This search looks for the biaxial strain in the (001) plane at which the minimum direct gap of Na2HgO2 (I4/mmm) equals 3.293 eV, with a tolerance of 0.007 eV. The calculations are done with HSE06@PBE in GPAW 26.7.0. Prior to the calculations, each structure was relaxed using PBE. Results can be obtained at 0, +0.8, +1.6 and +2.4 %, but not at intermediate settings.

At 0 %, the starting point, the result is 3.273 eV. A value too low at the extreme setting leaves settings on one side only. Of these, +0.8 % comes next. Its result is 3.307 eV. The results for 0 % and +0.8 %, two neighbouring settings, enclose the target of 3.293 eV, yet neither is within the tolerance. No setting is found. The best available is +0.8 %, with 3.307 eV. Linear interpolation between the two suggests about +0.47 %.